### A wanted density of states near the Fermi level among crystals of space group P4/nmm that contain copper: work so far

The task is to find, among 10 crystals of space group P4/nmm that contain copper, a crystal whose density of states near the Fermi level is 1.1 states/eV per atom to within 0.1 states/eV per atom. Each candidate is calculated separately using Quantum ESPRESSO with PBE.

I start from earlier calculations, which give the volume per atom for every candidate:

```
candidate	volume per atom (Å³)
MgCuAs	16.91
ZrInCuBi	21.38
Cu2Sb	16.59
NiCu	11.36
CoCu	11.43
MnCuAs	14.54
CuHgAs	19.05
TiCu	14.41
YCuAs2	18.96
AlCu	13.85
```

For crystals of space group P4/nmm that contain copper, the density of states near the Fermi level is mostly lower where the volume per atom is larger, according to earlier results. This guided my choice.

1. The first candidate is AlCu, with a density of states near the Fermi level of 0.4 states/eV per atom.
2. Since the result is too low, I moved to NiCu, whose volume per atom is smaller at 11.36 Å³. The result is 1.1 states/eV per atom.

I therefore ended the search here, since this is the crystal I set out to find.